Question: at which biaxial strain in the (0001) plane does the in-plane stress of MgZnTe2 (P3m1) reach -0.978 GPa, within 0.200 GPa? Answered by calculations with LDA in SIESTA. Given: calculations can be carried out at -2.4, -1.2, +1.2 and +2.4 % and at no intermediate or further setting.

Starting at -2.4 %: -2.081 GPa. The value is too low. Given that more stretching needs more tensile stress, the appropriate next setting is -1.2 %. The run with -1.2 % gives -1.008 GPa. This is within the tolerance, and the search ends.